# The minimum direct gap of Mg2SiGeN4 (Pc) as a function of pressure

We search for the pressure that brings the minimum direct gap of Mg2SiGeN4 (Pc) to 4.610 eV within 0.040 eV, using r2SCAN in the unnamed plane-wave code. Runs are available at 0, 2.5, 5 and 10 GPa and at no other setting.

We start at 2.5 GPa and obtain 4.394 eV.

Since the value falls short of the target and one run gives no direction, we add a run at 5 GPa. It returns 4.496 eV.

Drawing a straight line through the last two results places the target near 7.8 GPa. We take 10 GPa, the nearest setting we can use, and obtain 4.686 eV.

Between 5 GPa and 10 GPa, two adjacent settings, the result passes through 4.610 eV. Neither setting comes within the tolerance, and the search ends here. 10 GPa lies closest with 4.686 eV. A straight line through both results meets the target at about 8.0 GPa.

The following table records all runs of this study in the sequence in which we perform them.

```json
[
  {"pressure (GPa)": 2.5, "minimum direct gap (eV)": 4.394},
  {"pressure (GPa)": 5, "minimum direct gap (eV)": 4.496},
  {"pressure (GPa)": 10, "minimum direct gap (eV)": 4.686}
]
```